Calculations with rigid-ion Morse in LAMMPS 22 Jul 2025 serve to find the biaxial strain in the (001) plane at which the in-plane stress of BaSrTi2O6 (P4/mmm) equals 1.74 GPa within 0.30 GPa. Calculations are available only at -1.5, -0.75, +0.75 and +1.5 %.

The initial run at −1.5 % yields −3.72 GPa. The value so far is too low. Since more stretching needs more tensile stress, the next setting is +0.75 %, which gives 1.69 GPa. This is close enough to the target, and two runs suffice.